We want the biaxial strain in the (001) plane that brings the density of Ti8CN3 (C222) to 4.744 g/cm³, allowing 0.010 g/cm³ either way. Calculations with LDA in SIESTA 5.4.2 settle this. Calculations are only available at the following settings: 0, +1.2, +2.4 and +3.6 %.

We start at 0 %, which gives 4.924 g/cm³. So far the result is too high. We know that stretching a crystal usually lowers its density, and that points the search toward +2.4 %. The run with +2.4 % gave 4.784 g/cm³. Following a straight line through the last two runs, the target falls at about +3.1 %. So the next run is at +3.6 %, the nearest available setting, giving 4.715 g/cm³. The search ends without a match. Results for +2.4 % and +3.6 %, two neighbouring settings, fall on either side of 4.744 g/cm³, and neither is close enough. The nearest is +3.6 %, which gave 4.715 g/cm³. Interpolating linearly between them gives about +3.1 % for the target.